For HfN (rock salt) we seek the pressure that brings its volume per atom to 11.81 Å³, allowing a tolerance of 0.02 Å³. The calculations are run with PBE in the unnamed plane-wave code. It should be borne in mind that the computations are limited to -2, -1, 0, 0.7, 1.5, 3, 7.5 and 10 GPa.

The opening run is made at 0 GPa, and it returns 11.76 Å³. As the current value is too low and pressure lowers the volume per atom, the search moves to -2 GPa. This gives 11.85 Å³. Drawing a straight line through the two most recent results, we expect the target near -1.11 GPa. We therefore run at -1 GPa, the closest setting to hand, and obtain 11.80 Å³. That result is close enough to the target of 11.81 Å³, and the search ends after three runs.

The runs described above are listed in the table below, in the order in which they were carried out.

```
pressure (GPa)  volume per atom (Å³)
0                              11.76
-2                             11.85
-1                             11.80
```